Our goal is a static permittivity of 9.3, within 0.2, among 13 crystals with the zinc-blende structure. We compute the static permittivity of one candidate after another with LDA in Quantum ESPRESSO.

The table lists the minimum direct gap of every candidate, taken from earlier calculations.

| candidate | minimum direct gap (eV) |
|---|---|
| LiF | 7.995 |
| GaN | 1.941 |
| BSb | 2.916 |
| MgO | 3.751 |
| MgTe | 2.381 |
| MgSe | 2.544 |
| SiGe | 1.722 |
| BeTe | 3.573 |
| MgS | 3.360 |
| SiC | 4.553 |
| BeSe | 4.422 |
| BN | 8.883 |
| BAs | 3.292 |

The choice follows a trend seen in earlier results for crystals with the zinc-blende structure. Those with a larger minimum direct gap mostly have a lower static permittivity.

We begin the search with MgSe and obtain 7.2.

The value is too low. Next comes SiGe, whose minimum direct gap of 1.722 eV is smaller, and it gives 14.9.

We fit a straight line to the last two results and read off a minimum direct gap of about 2.320 eV. Next is MgTe, whose minimum direct gap of 2.381 eV is closest. It gives 7.9.

A straight line through the last two results puts the target at a minimum direct gap of about 2.249 eV. Of the candidates left, GaN comes nearest (1.941 eV), and it gives 10.1.

The four runs do not produce a match. We expect the wanted crystal to have a minimum direct gap between 1.941 eV and 2.381 eV, based on the results so far and the guiding rule, yet no untried candidate falls between these values. The closest result remains 10.1, for GaN.